Candidates among crystals of space group I-4m2 for a chosen longitudinal speed of sound

This entry records a search among 11 crystals of space group I-4m2 for one with a longitudinal speed of sound of 8.29 km/s, within 0.20 km/s. Candidates are calculated one after another with r2SCAN, using the unnamed plane-wave code.

Each candidate's mean atomic mass is available beforehand and is given in the table.

```
candidate,mean atomic mass (u)
TiPtRuSi2,80
Zr2HfNbN4,64
ZrHfO4,56
AlGa2N3,35
ZrHfS4,66
LuNbGe2O8,45
CdHg4S5,108
ZrHfSe4,98
Si4SnC5,29
LiIn2BiS2,85
Si2Ge3C,48
```

Earlier results for crystals of space group I-4m2 show that those with a higher mean atomic mass mostly have a lower longitudinal speed of sound, which guides the choice of candidate.

Starting with Si4SnC5, the result is 10.04 km/s.

Too high, so LuNbGe2O8 is chosen next for its higher mean atomic mass of 45 u. Its result is 7.12 km/s.

The last two results, joined by a straight line, reach the target at a mean atomic mass of approximately 39 u. The next candidate is therefore AlGa2N3 (35 u), giving 8.29 km/s.

This is the crystal being sought, so the search ends here.